Which of 11 crystals that contain iridium has a density of states near the Fermi level of 1.329 states/eV per atom, within 0.040 states/eV per atom? The candidates are calculated one by one with WC in GPAW. The crystal structures used here had previously been relaxed with PBE.

For all candidates, the mean atomic mass is available beforehand. The values are as follows.

| candidate | structure | mean atomic mass (u) |
|---|---|---|
| SrIr2 | cubic Laves | 157.35 |
| Co2Ir | C2/m | 103.36 |
| CaIr2 | cubic Laves | 141.51 |
| ZrIr2 | cubic Laves | 158.55 |
| CoNiIr2Si4 | Pm | 76.80 |
| TiTaIr4 | F-43m | 166.28 |
| NiPtIr2Si4 | Pm | 93.82 |
| AgIr | WC type | 150.05 |
| Ni2Ir2SiGe | P3m1 | 100.42 |
| AlAgPtIr | P4mm | 130.54 |
| Pd2PtIrSi4 | Pm | 89.06 |

Within crystals that contain iridium, earlier results show a higher density of states near the Fermi level mostly accompanying a higher mean atomic mass, which guides the selection. The search begins with CaIr2, which gives 1.007 states/eV per atom. As the value falls short of the target, the next candidate is chosen with a higher mean atomic mass. This is ZrIr2 (158.55 u), which yields 0.965 states/eV per atom. The value obtained for ZrIr2 departs from the target rather than approaching it. This shows that the mean atomic mass is not the only relevant factor, and further candidates are considered. Since the value is too low, a candidate with a higher mean atomic mass follows, namely TiTaIr4 with 166.28 u. The calculation gives 1.328 states/eV per atom. TiTaIr4 meets the target with 1.328 states/eV per atom, after three runs.